Among 13 films with (010) faces, the task is to find one with an ionisation energy of 5.324 eV, within 0.100 eV. Candidates were run with PBEsol in Quantum ESPRESSO 7.5, one by one. Previous calculations already provide the band gap for all candidates. They are collected in the table.

```
candidate,crystal structure,film,band gap (eV)
In2CuAuO4(010),C2/m,6.6 Å,0.2
PbSO3(010),P2_1/m,5.3 Å,3.3
AlIn4Sb3As2(010),Cm,6.7 Å,0.2
Y2HfSiO7(010),Cm,13.8 Å,3.9
In6SbAs5(010),Cm,19.6 Å,0.3
CaLiN(010),Pnma,5.4 Å,0.6
CuAgS(010),Pnma,5.9 Å,1.4
Na3In2CoO6(010),C2/m,14.1 Å,0.5
Sc2InN3(010),Immm,6.8 Å,1.1
LiC(010),Immm,4.8 Å,3.4
Ga2InP3(010),Imm2,5.9 Å,0.2
Ga3AlN4(010),Cm,4.7 Å,1.5
SiGeO4(010),P2_1/c,4.3 Å,3.2
```

Among films with (010) faces, a larger band gap has mostly gone with a higher ionisation energy in earlier results, and the search uses this.

1. The first candidate is AlIn4Sb3As2(010), whose ionisation energy comes out at 4.803 eV.
2. Below the target, so the search turns to a larger band gap. For CaLiN(010), with a band gap of 0.6 eV, the result is 3.299 eV.
3. With CaLiN(010) the value went the wrong way, contrary to the rule of thumb. Clearly the band gap does not decide everything, and the search goes on. Since the value is too low, the next candidate should have a larger band gap. That is SiGeO4(010), at 3.2 eV, and it yields 8.694 eV.
4. A straight line through the last two results puts the target at a band gap of about 1.6 eV. Of the crystals left, Ga3AlN4(010) comes nearest (1.5 eV), and it gives 5.588 eV.
5. The last two results, joined by a straight line, suggest a band gap of about 1.4 eV. The nearest candidate still available is CuAgS(010) at 1.4 eV. It gives 5.364 eV.

So this is the crystal we were after, and no further candidates need checking.